We search 10 crystals that contain tantalum for a longitudinal speed of sound of 4.5 km/s, allowing 0.1 km/s. The candidates are calculated one after another with PET-OMat-S, using UPET. The table below lists the volume per atom of every candidate, taken from earlier calculations.

```
candidate     structure  volume per atom (Å³)
Ta2Cu3           I4/mmm                14.413
Ta5CrC6            C2/m                10.943
TaNbW2             C2/m                17.109
TaNbN2               Pm                11.687
TaNbMo2         Heusler                16.897
TaAl2Ru3         P4/mmm                14.453
TiTaNbN3           P3m1                10.499
TaAlCoRu           Pmmm                14.083
TaVMo8Si3Ge3         C2                14.812
TiTaSiC             R3m                13.597
```

Among crystals that contain tantalum, a larger volume per atom mostly goes with a lower longitudinal speed of sound, according to earlier results. We use this to choose the next candidate. Our first choice is TaVMo8Si3Ge3, and its longitudinal speed of sound is 6.3 km/s. The value exceeds the target, which points to a crystal with a larger volume per atom. TaNbW2 has 17.109 Å³, and its calculation gives 4.5 km/s. Since this result lies within the tolerance, this crystal is the one sought.